We want the pressure at which WMo3Se2S6 (Imm2) has a lattice parameter b of 25.0464 Å, to within 0.0400 Å, and we find it with r2SCAN+rVV10 calculations in VASP. Only 0, 0.5, 1 and 2 GPa are available as settings for the runs.

The search opens at 0 GPa, with a result of 25.2780 Å. The value so far is too high. Since pressure usually shortens the lattice parameters, the next setting to try is 1 GPa, which gives 24.8731 Å. The last two runs, joined by a straight line, reach the target at roughly 0.57 GPa. So the next run is at 0.5 GPa, the nearest setting available, giving 25.0575 Å. That is close enough, and the search ends.